I want to know at which strain along [001] under uniaxial stress the mean nearest-neighbour distance of WO3 (Pbca) comes to 1.818 Å, within 0.001 Å. To find out, I run PBE calculations in VASP 6.6.1. For this question, I am limited to -1, 0, +1 and +2 %.

I begin at 0 %, which gives 1.813 Å. My result is too low at this point. Since stretching a crystal usually moves its atoms apart, the next setting should be +2 %. It gives 1.820 Å. From the last two runs, a straight line suggests about +1.4 %. I take +1 %, the nearest available setting, which gives 1.817 Å. That meets the tolerance, and the search is complete.

For reference, here are all the runs from this section, in the order I carried them out.

\begin{tabular}{lr}
\hline
strain (\%) & mean nearest-neighbour distance (Å) \\
\hline
0 & 1.813 \\
2 & 1.820 \\
1 & 1.817 \\
\hline
\end{tabular}